# Finding a crystal with a set electron affinity among films that contain zinc

Among 10 films that contain zinc, the aim was an electron affinity of 3.988 eV to within 0.040 eV. Each candidate was calculated in turn with PBE+D3 in GPAW. The geometries used here came from an earlier relaxation with PBEsol. The table below lists the band gap of each candidate from earlier calculations.

```
candidate	crystal structure	film	band gap (eV)
Zn2TeSe(11-20)	P3m1	6.2 Å	2.2
Mg2ZnCdO4(11-20)	P3m1	6.6 Å	1.8
Zn2TeS(11-20)	P3m1	8.1 Å	2.0
Zn3TeSe2(110)	–	12 Å, Te at the surface	1.5
ZnS(11-20)	wurtzite	5.7 Å	2.9
ZnSnSbAs(110)	–	9 Å, As at the surface	0.3
ZnCl2(110)	I-42d	5.8 Å	4.4
CdZnS2(11-20)	P3m1	5.9 Å	2.3
ZnSiN2(11-20)	P3m1	9.1 Å	1.1
ZnSnP2(110)	I-42d	7.9 Å	0.7
```

The choice was guided by earlier results for films that contain zinc: a larger band gap mostly went with a smaller electron affinity.

The first candidate was ZnCl2(110), with an electron affinity of 2.973 eV. The result was below the target, so Mg2ZnCdO4(11-20) came next, at a smaller band gap of 1.8 eV. It gave 4.005 eV. That matched the target of 3.988 eV, so the search stopped after two runs.